Finding the pressure that gives FeSe2 (Pnnm) a target mean nearest-neighbour distance

Calculations with PET-OMat-S, done in UPET 0.3.1, are used to find the pressure at which the mean nearest-neighbour distance of FeSe2 (Pnnm) comes to 2.3375 Å, within a tolerance of 0.0020 Å. For reference, the available settings are 0, 2, 4 and 6 GPa, and no others.

We begin at 2 GPa, which gives 2.3503 Å. A value that is too high calls for a change of setting, and pressure usually brings the atoms closer together. The next choice is 4 GPa, with a result of 2.3388 Å. With this, the target of 2.3375 Å is reached within the tolerance, and no further runs are needed.